Which of 13 crystals of space group I4/m that contain oxygen has a mean nearest-neighbour distance of 2.106 Å, within 0.009 Å? We calculate the mean nearest-neighbour distance one candidate at a time with MACE-MPA-0 in MACE.

The following table gives the known mean atomic mass of every candidate.

```
candidate  mean atomic mass (u)
ZrTiPb2O6                    65
Sr2ScNbO6                    41
Sr2AgSbO6                    50
Sc2ZnGeO6                    32
Ca2NbSnO6                    39
Sr2ZnMoO6                    43
PbTiO3                       61
La2ScRuO6                    52
Ca2LaTaO6                    50
CrHO2                        21
Ca2TaInO6                    47
Sr2MgWO6                     48
Ba4PbO5                      84
```

For crystals of space group I4/m that contain oxygen, a larger mean nearest-neighbour distance has mostly been found together with a higher mean atomic mass, and the selection relies on this.

The first candidate is La2ScRuO6, with a mean nearest-neighbour distance of 2.133 Å.

To lower the result, the search moves to a lower mean atomic mass with Sr2AgSbO6 (50 u), which gives 2.151 Å.

Contrary to the expected trend, Sr2AgSbO6 moves the result away from the target. The mean atomic mass is clearly not the whole story. Since the value lies above the target, we choose Ca2TaInO6, a crystal with a lower mean atomic mass (47 u). It returns 2.105 Å.

No further candidates need to be examined, since this crystal meets the tolerance.